### Which biaxial strain in the (110) plane yields the wanted density in AlNi (CsCl type)

At what biaxial strain in the (110) plane does the density of AlNi (CsCl type) reach 5.961 g/cm³, within 0.010 g/cm³? Calculations with PBE in CP2K answer this. The choice of setting is limited to -1.6, -0.8, 0, +0.8 and +1.6 %.

We start at 0 % and get 5.870 g/cm³. The value so far is too low. Since stretching a crystal usually lowers its density, the next setting is −0.8 %. It gives 5.932 g/cm³. The step helped but fell short. Continuing to −1.6 % gives 5.996 g/cm³. No available setting works. The results for −1.6 % and −0.8 % straddle the target of 5.961 g/cm³, yet neither is within the tolerance. We report −0.8 %, which gives 5.932 g/cm³. A linear estimate places the target at about −1.16 %.